The question is at which share of As replaced by P the formation energy of AlGa3In2As6 (C2) reaches -0.437 eV/atom, within 0.003 eV/atom. It is answered by PET-MAD-S 1.6+D3(BJ) calculations in UPET. Runs can be performed at the following settings only: 0, 16.7, 50, 83.3 and 100 %.

The search is started at 0 %, where -0.430 eV/atom results. Too high a value was returned by the first run, made at an extreme setting. This left settings on a single side, of which 16.7 % was taken next. It gave -0.437 eV/atom. The result lies close enough to the target, and no further runs are needed. In total, two runs were made.